At which share of Ge replaced by Sn does the mean nearest-neighbour distance of SiGe3O8 (Pmmm) reach 1.9037 Å, within 0.0050 Å? Calculations with PBE in VASP answer this. For this question the available settings are 0, 33.3, 66.7 and 100 %. No other values can be computed.

The first run, at 33.3 %, gives 1.8891 Å. This lies below the target. To see which way the value moves, a second run is made at 66.7 %, which gives 1.9022 Å. This is within the tolerance of the target, so the search ends after two runs.